Searching crystals of three elements for a target Debye temperature

The target is a Debye temperature of 698.93 K, within 20.00 K. There are 15 crystals of three elements to choose from. Candidates are calculated one by one, using r2SCAN in the unnamed code. Each candidate's volume per atom comes from an earlier calculation. The table gathers these values.

```
candidate	structure	volume per atom (Å³)
ZnIn2Se4	I-4	27.46
PtRhIr2	I4/mmm	14.33
Al5Co4Pt	P4/mmm	11.90
V6CoRh	Pm-3	12.86
Ta8Ni3Pt	P422	15.99
HgReO3	cubic perovskite	11.99
FeNiPd2	P4/mmm	13.27
In2AuSb3	Imm2	33.06
Ti3CdC	Pm-3m	15.06
Zr2CN	P4/mmm	12.56
GaAlN2	P3m1	10.90
BaCd2As2	P-3m1	27.70
GaIn5N6	Pmm2	14.84
In4As3P	Pm	27.77
TiAl2Cu	P4/mmm	14.45
```

The choice is guided by earlier results. In crystals of three elements, the volume per atom and the Debye temperature mostly move in opposite directions. A larger volume per atom points to a lower Debye temperature. BaCd2As2 is calculated first. The result is 240.76 K. The value is too low. The next crystal, Al5Co4Pt, has a smaller volume per atom: 11.90 Å³. It gives 567.59 K. This lies below the target. A smaller volume per atom should help. GaAlN2 is taken next, with a volume per atom of 10.90 Å³. The result is 757.01 K. In all, three runs were made. None of them gave the wanted crystal. By the rule that guided the search, its volume per atom should be between 10.90 Å³ and 11.90 Å³. No untried candidate has a volume per atom in that range. The closest value, 757.01 K, was found for GaAlN2.